### Candidates among crystals that contain fluorine with a prescribed electronic permittivity

We sought, among 11 crystals that contain fluorine, one with an electronic permittivity of 3.001, within 0.100. The electronic permittivity was calculated for one candidate at a time, using PBEsol in the unnamed code. Values of the band gap from earlier calculations are available for all candidates and are collected in the table below.

```
candidate                  band gap (eV)
MgF2 (rutile)                        6.9
Ba2CdSe2F2 (P-4m2)                   1.9
CsCdF3 (cubic perovskite)            3.2
BaF2 (Pnma)                          7.1
NaLi2F3 (Immm)                       7.5
PbClF (P4/nmm)                       3.3
Cd3BrCl3F2 (Fmm2)                    2.3
Li2ClF (P4/mmm)                      6.4
Ba2Cl3F (Pmc2_1)                     4.9
Cd3Br3ClF2 (Fmm2)                    1.9
Ba4Cl5F3 (Pm)                        5.1
```

For crystals that contain fluorine, earlier results indicate that the electronic permittivity is mostly lower where the band gap is larger. This served as a guide in the search.

1. With Li2ClF as the first candidate, the electronic permittivity is 2.605.
2. With the value below the target, we turned to Ba4Cl5F3, whose band gap is smaller at 5.1 eV, giving 3.088.

The search among crystals stopped here, with the sought crystal identified after two runs.